The question is which share of Y replaced by Mg brings the transverse speed of sound of YB2 (P6/mmm) to 5.926 km/s within 0.080 km/s. It is answered by runs with PET-OMAD-S in UPET 0.3.1. Runs are possible only at 0, 33.3, 66.7 and 100 %.

At 100 %, the first calculation gives 6.740 km/s.

The first run used an end setting. Its result is too high. So the remaining candidates all lie on one side. The run at 66.7 % comes next. It yields 5.924 km/s.

The result is close enough to the target. No further runs are needed.

Interpolated between the runs, the setting for exactly 5.926 km/s is about 66.8 %.